## Which of the crystals that contain aluminium reaches a target elastic constant C11

Among 10 crystals that contain aluminium, we look for an elastic constant C11 of 103.54 GPa within 8.00 GPa, computing each candidate with PBEsol in VASP 6.6.1. For each candidate, the formation energy is known from earlier calculations. The table lists these values.

```json
[
  {"candidate": "Nb2Al3Pt", "structure": "P6_3/mmc", "formation energy (eV/atom)": -0.69},
  {"candidate": "ZrAl2Cu", "structure": "P4/nmm", "formation energy (eV/atom)": -0.34},
  {"candidate": "AlGa2As2N", "structure": "I-4m2", "formation energy (eV/atom)": -0.19},
  {"candidate": "Al2InN3", "structure": "I-4m2", "formation energy (eV/atom)": -0.96},
  {"candidate": "AlCo", "structure": "P2_13", "formation energy (eV/atom)": -0.45},
  {"candidate": "TaAlCoCu", "structure": "P4mm", "formation energy (eV/atom)": -0.27},
  {"candidate": "Y2ScAlO6", "structure": "R3", "formation energy (eV/atom)": -3.45},
  {"candidate": "AlGa2Sb3", "structure": "I-4m2", "formation energy (eV/atom)": -0.12},
  {"candidate": "AlIn3P4", "structure": "P-4m2", "formation energy (eV/atom)": -0.29},
  {"candidate": "CaLaTiAlO6", "structure": "F-43m", "formation energy (eV/atom)": -3.34}
]
```

Among crystals that contain aluminium, a higher formation energy has mostly gone together with a lower elastic constant C11 in earlier results, and the search makes use of this.

For TaAlCoCu, the first candidate, we obtain an elastic constant C11 of 263.86 GPa.

The result lies above the target. We move to a higher formation energy and choose AlGa2Sb3 (-0.12 eV/atom), which yields 98.11 GPa.

The result lies within the tolerance. We take this crystal as the answer and end the search.